The volume per atom of AlB3N4 (Pmm2) depends on the pressure. The aim is a value of 9.99 Å³, within 0.03 Å³. The runs use PBE+D3(BJ) in VASP. Calculations are available only at 0, 0.5, 1, 1.5 and 2 GPa.

At 0 GPa, the first run gives 10.31 Å³. A result that is too high calls for a change of setting. The change is chosen because pressure lowers the volume per atom. 0.5 GPa is taken next. It yields 10.14 Å³. The straight line through the last two points gives 0.94 GPa. The nearest possible setting is 1 GPa. There the value is 9.99 Å³. The result matches the target of 9.99 Å³ within the tolerance. No further run is needed.